The task is to pick out, from 9 crystals that contain magnesium, one that has a minimum direct gap of 0.7 eV within 0.1 eV. We calculate the minimum direct gap for a single candidate at a time with rev-vdW-DF2, run in CP2K 2026.2.

For each candidate we also know the formation energy from previous calculations. These values are collected in the following table.

\begin{tabular}{lrr}
\hline
candidate & structure & formation energy (eV/atom) \\
\hline
Mg3ZnS4 & R-3m & -1.32 \\
Mg3HgSe4 & P-43m & -0.93 \\
Mg3PbSe4 & P-43m & -0.94 \\
Mg2SiSnAs4 & I-4 & -0.27 \\
Mg3ZnSe4 & R-3m & -1.01 \\
Mg3CdSe4 & P-43m & -1.05 \\
MgHgTe2 & P3m1 & -0.45 \\
Mg2Zn3SeS4 & R3m & -1.09 \\
Mg2SbN3 & Cmc2\_1 & -0.40 \\
\hline
\end{tabular}

Earlier work on crystals that contain magnesium shows a trend that helps here, since a higher formation energy tends to come with a smaller minimum direct gap. Following this trend, we can pick the next candidate more sensibly.

A first calculation for Mg3CdSe4 gives 1.7 eV.

To bring the value down toward the target, we pick a crystal with a higher formation energy, namely Mg2SiSnAs4 with −0.27 eV/atom. It yields 0.8 eV.

With this result we have found the crystal we were after, and no further calculations are needed. In total, the search for 0.7 eV took two runs.